The question was which of 12 crystals of space group Im-3m that contain cobalt had a net spin moment per atom of 2.247 μB, within 0.080 μB. We calculated the net spin moment per atom one candidate at a time, with PBEsol in GPAW.

We started from earlier results. The table gives the volume per atom for each candidate.

| candidate | volume per atom (Å³) |
|---|---|
| Ti3AlCo4 | 12.377 |
| Co7Ru | 11.199 |
| Ta4Co7Ge6 | 13.162 |
| Al4CoNi3 | 11.698 |
| Ti3Co5 | 11.920 |
| Fe7Co | 11.041 |
| Nb4Co7Ge6 | 13.169 |
| Al4Co3Ni | 11.472 |
| Al5Co3 | 12.258 |
| Co3Cu5 | 11.070 |
| Fe5Co3 | 11.142 |
| Ti4Al6Co7 | 12.947 |

Earlier results for crystals of space group Im-3m that contain cobalt showed a pattern. Those with a larger volume per atom mostly had a smaller net spin moment per atom. This guided the choice.

First came Co3Cu5. Its net spin moment per atom was 0.496 μB. That was too low. So a crystal with a smaller volume per atom came next: Fe7Co, with 11.041 Å³. It gave 2.209 μB. This was the one. It met the target of 2.247 μB, and the search ended after two runs.